Task: find the strain along [110] under uniaxial stress at which BaSrScNbO6 (P4/nmm) has a volume per atom of 13.211 Å³, give or take 0.010 Å³. Each run uses PET-OMAD-S in UPET. We can only run the calculations at -3.6, -2.4, -1.2 and 0 %.

To begin, we take 0 %. This yields 13.494 Å³.

The result so far is too high. Physics gives a guide here: stretching a crystal usually gives it more volume. Following it, we choose -1.2 % and obtain 13.400 Å³.

From the last two runs, a linear estimate gives roughly -3.6 %. The closest setting we can use is -3.6 %. There the value is 13.216 Å³.

This is within the tolerance, so the search ends.